I sought the biaxial strain in the (0001) plane at which the band gap of Sr2NCl (R-3m) reaches 1.82 eV within 0.01 eV, using PBE calculations in VASP. Calculations can be carried out only at the following settings: -4.5, -3, -1.5 and 0 %.

The initial calculation at 0 % resulted in 1.94 eV.

Starting from an extreme setting gave a value that was too high. With every remaining setting on one side, -3 % was tried next, and the result was 1.87 eV.

A linear estimate from the last two runs places the target near -5.1 %. I therefore ran at -4.5 %, the closest setting available, and obtained 1.83 eV.

This lies within the tolerance around the target of 1.82 eV, so I ended the search after three runs.